At which shear strain between [001] and [110] does the maximum zone-centre phonon frequency without LO shift of TiCoAs (half-Heusler) reach 300.10 cm⁻¹, within 0.50 cm⁻¹? Runs with PBEsol in CP2K answer this. The available settings are 0, +1.5, +3 and +4.5 %. No other setting can be run.

At 0 %, the first calculation gives 293.10 cm⁻¹.
The first run used the setting at one end of the range, and its result was too low. Only settings on one side remain, so the next run used +3 %, which gave 299.83 cm⁻¹.
That result is within the tolerance, and the search stops after two runs.